The aim is to find the biaxial strain in the (001) plane at which the volume per atom of SiGe2Sn (Cm) reaches 25.303 Å³, within 0.050 Å³. Calculations with PBE in GPAW are used to answer this. Runs can be performed at -1, 0, +1 and +2 %, and at no settings in between.

A first calculation at 0 % returns 25.646 Å³. At this point the result is too high. It is known that stretching a crystal usually gives it more volume. This points the search toward -1 %, where the value is 25.274 Å³. This meets the target of 25.303 Å³ within the tolerance, so the search stops after two runs. By interpolation between the results, a value of exactly 25.303 Å³ corresponds to about -0.92 %.